The goal is an ionisation energy of 4.558 eV, within 0.060 eV. We test 12 films with (11-20) faces one by one, using PW91 in VASP 6.6.1. The crystal structures were relaxed with PBEsol beforehand. Earlier calculations give the band gap of each candidate:

```
candidate,crystal structure,film,band gap (eV)
ScInN2(11-20),P3m1,7.1 Å,1.3
Pb3TeSeS(11-20),P3m1,6.5 Å,0.5
HgZnTe2(11-20),R3m,8.9 Å,1.1
GaAlP2(11-20),R3m,7.7 Å,1.3
LiTaO3(11-20),R3c,10.3 Å,3.5
Si(11-20),P6_3/mmc,"9.6 Å, H-capped",1.3
AlAgO2(11-20),P6_3/mmc,7.2 Å,1.6
ZnCdSe2(11-20),P3m1,4.1 Å,2.4
SnPbTeS(11-20),R3m,6.5 Å,0.4
Hg3Te2Se(11-20),P3m1,9.0 Å,0.6
Sn2TeS(11-20),R-3m,4.3 Å,1.1
AgInTe2(11-20),R3m,9.2 Å,0.7
```

For films with (11-20) faces, band gap and ionisation energy mostly rise together in earlier results. A larger band gap therefore suggests a higher ionisation energy.

1. For AgInTe2(11-20), the first candidate, the ionisation energy is 5.062 eV.
2. This is too high, so a crystal with a smaller band gap is next: SnPbTeS(11-20), with 0.4 eV. It gives 4.387 eV.
3. A straight line through the last two results puts the target at a band gap of about 0.5 eV. Of the remaining candidates, Pb3TeSeS(11-20) comes nearest, at 0.5 eV. It gives 4.548 eV.

This crystal is the one sought, and the search stops.